This search goes through 11 crystals that contain platinum to find one with a Grüneisen parameter of 2.2 within 0.1. Candidates are calculated one by one using PBEsol in VASP. We start from the bulk modulus of each candidate, which earlier calculations provide. The table shows the values.

```
candidate	structure	bulk modulus (GPa)
PdPt3As8	R-3	149.07
Cu2Pt	Immm	203.44
PtSn	NiAs type	147.17
PtPb	NiAs type	111.94
PtSi	Pnma	196.83
Pd2PtTe6	R-3	69.24
Pt3Ru	Cu3Au type	303.38
Au3Pt	Cu3Au type	199.13
PtSb2	Pa-3	121.42
Pd3PtAs8	R-3	135.36
PtRu3	Cu3Au type	336.45
```

The choice is guided by what earlier results show for crystals that contain platinum: where the bulk modulus is higher, the Grüneisen parameter is mostly larger as well.

The first candidate is Pd3PtAs8, and its Grüneisen parameter comes out as 1.6. Since the result is too low, the next candidate should have a higher bulk modulus. We take Cu2Pt (203.44 GPa) and get 2.2. With this result, the crystal we were after has been found.